**Setting the refractive index at 589 nm of CO2 (rutile) by varying the pressure**

At which pressure does the refractive index at 589 nm of CO2 (rutile) reach 1.58, within 0.01? Calculations with MVS in VASP answer this. Before these calculations, all structures were relaxed with a different method, HSE06+D3. Runs can only be done at 0, 2, 4 and 8 GPa. Nothing in between is available.

We start at 0 GPa and obtain 1.47.

Run 1 was at an end of the available range. The value was too low. The search continues on the one remaining side. Setting 4 GPa gives 1.58.

This meets the tolerance, which ends the search after two runs.